The question is at which volume per atom the pressure of TaBi (rock salt) reaches 5.3 GPa, within 0.5 GPa. I answer it with PBEsol calculations in the unnamed plane-wave code. Keep in mind that the setup allows 22.73, 23.637, 23.677, 24.151 and 24.624 Å³ and nothing else.

My first run is at 24.624 Å³. It gives −4.0 GPa. So far the value comes out too low. I choose 24.151 Å³ next because a smaller volume means a higher pressure, and it gives −2.1 GPa. From the last two runs, a linear estimate gives about 22.309 Å³. The nearest available setting is 22.73 Å³, and there I get 5.0 GPa. This lies within the tolerance, so I stop the search.

I put all the runs described so far into the following table, in the order I made them.

```
volume per atom (Å³)	pressure (GPa)
24.624	-4.0
24.151	-2.1
22.73	5.0
```